The task: find, among 15 crystals that contain sulfur, a crystal whose effective electron mass comes within 0.050 mₑ of 1.039 mₑ. VASP computes one candidate after the other with revTPSS. Earlier work has calculated the minimum direct gap for all candidates. The table lists them.

| candidate | minimum direct gap (eV) |
|---|---|
| Cd2SeS (P-4m2) | 0.91 |
| Y2CdS4 (spinel) | 1.23 |
| VCu3S4 (P-43m) | 1.45 |
| Ga2CuPS2 (I-4m2) | 0.52 |
| CdS (zinc blende) | 1.20 |
| Zn2Hg2PbS5 (Imm2) | 1.31 |
| ScInB2S6 (R-3) | 1.79 |
| GePbTeS (R3m) | 0.55 |
| WS3 (P4/ncc) | 0.97 |
| La2CdS4 (spinel) | 1.20 |
| TaCu3S4 (P-43m) | 2.38 |
| Cd3TeSeS (Imm2) | 0.68 |
| LaScB2S6 (R-3) | 2.23 |
| SrS (rock salt) | 3.01 |
| Na3NbS4 (I-43m) | 1.91 |

The search draws on a trend in earlier results for crystals that contain sulfur. Those with a larger minimum direct gap mostly show a larger effective electron mass.

First up is Zn2Hg2PbS5, yielding 0.438 mₑ.

The result falls short. The next candidate, LaScB2S6, has a larger minimum direct gap of 2.23 eV and yields 1.043 mₑ.

This is the crystal the search is after, found after two runs.